The aim is to find the biaxial strain in the (001) plane that brings the minimum direct gap of GaAlAs2 (P-4m2) to 1.541 eV, to within 0.007 eV. Each run is a calculation with rSCAN in VASP. Calculations are available only at -1.5, -1, -0.5 and 0 %.

Starting at 0 %, the result is 1.500 eV. The search began at the end of the range of settings, where the result came out too low. This leaves settings on one side only. With −0.5 % the calculation gives 1.528 eV. The last step went the right way but not far enough, so the next run is at −1 %, further on. It gives 1.561 eV. Neither −1 % nor −0.5 % gives a result within the tolerance, even though they are neighbours and the target of 1.541 eV lies between their results. The closer one is −0.5 %, at 1.528 eV. A straight-line estimate puts the target at about −0.70 %.

Each of the runs described so far appears in the table below, in the order in which it was carried out.

<table>
<tr><th>strain (%)</th><th>minimum direct gap (eV)</th></tr>
<tr><td>0</td><td>1.500</td></tr>
<tr><td>−0.5</td><td>1.528</td></tr>
<tr><td>−1</td><td>1.561</td></tr>
</table>